### A search among crystals of space group P4/nmm for a crystal with a given band gap

Among 9 crystals of space group P4/nmm, we seek one whose band gap equals 0.83 eV within 0.20 eV, evaluating the candidates one after another with rev-vdW-DF2 in Quantum ESPRESSO. Values of the formation energy from earlier calculations are available for all candidates and appear in the table that follows.

| candidate | formation energy (eV/atom) |
|---|---|
| InSb | 0.1192 |
| BaGeCl4 | −1.8382 |
| CaPbF4 | −3.0532 |
| SrPbBr4 | −1.6161 |
| SrPbF4 | −3.1353 |
| PCl5 | −0.6843 |
| SrPbH4 | −0.1591 |
| PBr5 | −0.4091 |
| SrPbCl4 | −1.8596 |

Among crystals of space group P4/nmm, a higher formation energy has mostly gone with a smaller band gap in earlier results, which helped direct the search.

1. The first calculation, for InSb, yields 0.00 eV.
2. This is too low, so a crystal with a lower formation energy comes next: PBr5, whose formation energy is −0.4091 eV/atom. It gives 0.00 eV.
3. With the result too low, the search moves to PCl5, whose formation energy of −0.6843 eV/atom is lower, and obtains 0.99 eV.

Its value matches the target of 0.83 eV within the tolerance, so this crystal is the one the search was looking for.